Which of 8 crystals of space group P-4m2 that contain selenium has a maximum zone-centre phonon frequency without LO shift of 222.1 cm⁻¹, within 6.0 cm⁻¹? We calculate the maximum zone-centre phonon frequency without LO shift with PBEsol in VASP, one candidate at a time.

Earlier calculations give the volume per atom of each candidate:

```
candidate    volume per atom (Å³)
Cd2SeS                     26.471
Al3CuAs2Se2                22.128
Mg2SeS                     24.275
ZnSnSe2                    28.780
ZnPbSe2                    29.554
CsRbMgSe2                  34.541
Cd4Se3S                    27.343
In3AgAs2Se2                27.810
```

Earlier results on crystals of space group P-4m2 that contain selenium point to a trend: where the volume per atom is larger, the maximum zone-centre phonon frequency without LO shift is mostly lower. This trend guides the choice.

First we calculate ZnPbSe2, which gives a maximum zone-centre phonon frequency without LO shift of 180.2 cm⁻¹.

We need a higher value, so we choose Cd4Se3S, with a smaller volume per atom of 27.343 Å³. Its result is 259.1 cm⁻¹.

Joining the last two results with a straight line, we expect the target near a volume per atom of 28.380 Å³. The nearest candidate left is ZnSnSe2, with 28.780 Å³. It yields 181.2 cm⁻¹.

Linear estimate: a volume per atom of about 28.026 Å³. Among the remaining crystals, In3AgAs2Se2 (27.810 Å³) comes nearest, and its result is 219.8 cm⁻¹.

With this crystal the search is complete after four runs, since it is the one we are looking for.